### Searching among films that contain gallium for a chosen ionisation energy

The question here is which of 13 films that contain gallium has an ionisation energy of 5.48 eV, within 0.10 eV. The ionisation energy is calculated with LDA in GPAW 26.7.0, one candidate at a time. The crystal structures had been relaxed beforehand with PBEsol.

The table below lists the band gap of each candidate, taken from earlier calculations.

| candidate | crystal structure | film | band gap (eV) |
|---|---|---|---|
| GaAgSe2(110) | I-42d | 8.4 Å | 1.3 |
| Al2GaSb3(010) | Imm2 | 19.6 Å | 0.6 |
| GaNO4(100) | I-4 | 6.8 Å | 2.5 |
| AlGaPN(11-20) | P3m1 | 7.0 Å | 1.0 |
| GaTlAsP(11-20) | P3m1 | 8.2 Å | 1.0 |
| Ga2BiSb(110) | – | 9 Å, Bi at the surface | 0.2 |
| Al3Ga5In2N10(11-20) | – | 8 Å, In at the surface | 1.4 |
| GaHO2(010) | Pnma | 7.4 Å | 2.5 |
| GaN(10-10) | wurtzite | 5.5 Å | 2.0 |
| Y2Al3Ga5N10(11-20) | – | 8 Å, Y at the surface | 1.8 |
| Ga2AsP(010) | Cm | 5.9 Å | 0.9 |
| GaAlAs2(110) | Pmn2_1 | 7.2 Å | 0.6 |
| GaCuS2(11-20) | P3m1 | 7.5 Å | 1.0 |

In earlier results for films that contain gallium, the band gap and the ionisation energy mostly rise together, those with a larger band gap having a higher ionisation energy. We follow this trend in choosing.

A first calculation for Al3Ga5In2N10(11-20) yields an ionisation energy of 5.84 eV.

Being above the target, this points to a smaller band gap, so we try AlGaPN(11-20) at 1.0 eV. It yields 5.53 eV.

This crystal is the one we were looking for, found after two runs.